## The mean nearest-neighbour distance of GaInN2 (P3m1) and the strain along [0001] under uniaxial stress that delivers it

The question is simple: for which strain along [0001] under uniaxial stress does the mean nearest-neighbour distance of GaInN2 (P3m1) come to 2.0337 Å, within a margin of 0.0006 Å? Calculations with PBE in VASP 6.6.1 supply the answer. Only certain settings are open to the calculations here, namely -1, -0.5, 0, +0.5 and +1 %.

We begin at -0.5 %, which yields 2.0306 Å.

At this point the value is too low. It is well established that stretching a crystal usually moves its atoms apart, so 0 % is the sensible next step. It gives 2.0333 Å. Close enough to the target of 2.0337 Å, that result ends the search.